The task is to find, among 11 films that contain selenium, a crystal whose ionisation energy is 6.36 eV, to within 0.06 eV. Each candidate is calculated in turn with HSE06 in VASP 6.6.1. Before these calculations, the structures had been relaxed with another method, r2SCAN. Each candidate's band gap has been calculated before, and the values are summarised below.

| candidate | crystal structure | film | band gap (eV) |
|---|---|---|---|
| TlCuSe2(110) | I-42d | 6.2 Å | 0.8 |
| Ge2TeSe(010) | Cm | 6.1 Å | 1.2 |
| Cd4Te2SeS(11-20) | R3m | 6.6 Å | 2.3 |
| SnPb2Se3(100) | I4/mmm | 4.3 Å | 1.9 |
| GeSn4Te4Se(11-20) | R3m | 8.7 Å | 1.1 |
| FeAsSe(010) | P2_1/c | 8.7 Å | 0.3 |
| Sc2Ge2Te4Se(010) | Cm | 5.8 Å | 2.1 |
| CdHgSeS(11-20) | P3m1 | 4.2 Å | 2.7 |
| HgSe(110) | zinc blende | 6.5 Å | 1.4 |
| CdSe(10-10) | wurtzite | 15.2 Å | 1.9 |
| Zn2BeSe2S(11-20) | P3m1 | 9.5 Å | 3.3 |

Since earlier results for films that contain selenium show that a larger band gap mostly goes with a higher ionisation energy, we can use the band gap to guide the choice. First we calculate Ge2TeSe(010) and obtain 5.35 eV. That is too low, so the next candidate should have a larger band gap: Cd4Te2SeS(11-20), at 2.3 eV. It gives 6.00 eV. A linear estimate from the two most recent results suggests a band gap of roughly 2.9 eV. The closest candidate left is CdHgSeS(11-20), at 2.7 eV, which yields 6.35 eV. That is close enough to 6.36 eV, and the search ends with this crystal.